Here, 10 films that contain aluminium are candidates for a surface energy of 1.040 J/m², with a tolerance of 0.030 J/m². Their surface energies are calculated singly with PET-MAD-S 1.6+D3(BJ), run in UPET, until one fits. Earlier calculations provide the mean nearest-neighbour distance of each candidate, as listed below.

```
candidate         crystal structure    film  mean nearest-neighbour distance (Å)
Al2SbP(11-20)                   R3m   6.2 Å                                 2.42
ZnAlPS(11-20)                   R3m  17.2 Å                                 2.30
Sc5AlN6(100)                   C2/m   6.7 Å                                 2.14
Al2BAsP2(100)                 I-4m2   9.1 Å                                 2.19
AlGa3Bi2As2(010)                 Cm   8.6 Å                                 2.51
Al5As3P2(100)                 I-4m2   7.9 Å                                 2.38
Al2In2As3P(010)                  Cm   6.2 Å                                 2.44
Al2CS(11-20)                   P3m1   6.9 Å                                 1.98
Al2Ga2InAs5(010)                 Cm   8.2 Å                                 2.45
Sc3Al2N5(110)                I4/mmm   8.7 Å                                 2.06
```

The choice of candidates is guided by a trend seen in earlier results for films that contain aluminium, in which a larger mean nearest-neighbour distance is mostly accompanied by a lower surface energy.

The first candidate is Al2Ga2InAs5(010), whose surface energy comes out as 0.848 J/m².

Since the value is too low, the next candidate should have a smaller mean nearest-neighbour distance. Al5As3P2(100), with 2.38 Å, gives 1.042 J/m².

The result identifies this crystal as the one sought, which concludes the search.